## Tuning the density of AlGa2N3 (Cm) through the strain along [100] under uniaxial stress

The density of AlGa2N3 (Cm) should come to 4.985 g/cm³, within 0.006 g/cm³. The question is which strain along [100] under uniaxial stress achieves this, and PBE calculations in CP2K 2026.2 settle it. The calculations could be run only at -1.5, 0, +1.5 and +3 %.

The first run, at 0 %, gives 5.026 g/cm³.
The result is too high. Basic physics says that stretching a crystal usually lowers its density. This makes +3 % the sensible next setting. It returns 4.948 g/cm³.
A linear estimate from the last two runs puts the target near +1.6 %. We run at +1.5 %, the nearest setting. The result is 4.986 g/cm³.
This meets the target closely enough, and the search ends.